Choice of strain along [1-100] under uniaxial stress for a target uniaxial stress of Mo2SeS3 (P3m1)

Runs with PBE+D3(BJ) in GPAW determine at which strain along [1-100] under uniaxial stress the uniaxial stress of Mo2SeS3 (P3m1) comes to -1.68 GPa, within 0.20 GPa. Calculations are available only at -1, -0.5, +0.5 and +1 %.

Starting at -1 %, the result is -2.09 GPa. The result so far is too low. The search continues on the side indicated by the fact that more stretching needs more tensile stress, with -0.5 % giving -1.01 GPa. None of the available settings meets the target. The results for -1 % and -0.5 %, which are neighbours, enclose -1.68 GPa but both lie outside the tolerance. Of the two, -1 % is closer, with -2.09 GPa. Linear interpolation gives an estimate of about -0.81 %.